### Picking from gallium-doped crystals the crystal closest to a target substitution energy

Question: which of 11 gallium-doped crystals has a substitution energy of 0.538 eV, within 0.100 eV? We calculate the substitution energy with LDA in VASP, one candidate at a time. Earlier calculations give the change in volume per atom for each candidate, as follows.

```
candidate,crystal structure,defect,change in volume (%)
Al10CoMo,R-3,"Ga-doped, cell of 48 atoms",1.727
Co2Pd,CdI2 type,"Ga-doped, cell of 27 atoms",0.702
SiGe5,C2/m,"Ga-doped, cell of 24 atoms",-0.111
GeO2,P4_2/mnm,"Ga-doped, cell of 24 atoms",1.222
ZnCd3S4,P3m1,"Ga-doped, −2.4% biaxial strain in the (0001) plane, cell of 32 atoms",0.802
CoNiSi4,R-3m,"Ga-doped, cell of 24 atoms",0.874
TiAlRu2,Heusler,"Ga-doped, cell of 32 atoms",0.013
Al4InSbAs4,Imm2,"Ga-doped, cell of 30 atoms",-0.144
Ge3Sn3N8,Pm,"Ga-doped, cell of 28 atoms",-1.420
MgHgS2,R3m,"Ga-doped, cell of 28 atoms",0.557
Si3N4,P6_3/m,"Ga-doped, cell of 28 atoms",2.122
```

In earlier results for gallium-doped crystals, change in volume per atom and substitution energy mostly rise together: a larger change in volume per atom, a higher substitution energy. That tells us where to look.

The first crystal calculated is Ga-doped SiGe5. Result: 0.164 eV.

The value falls short. A larger change in volume per atom should help, so Ga-doped TiAlRu2, at 0.013 %. It gives 0.496 eV.

That settles it. This crystal is the one looked for.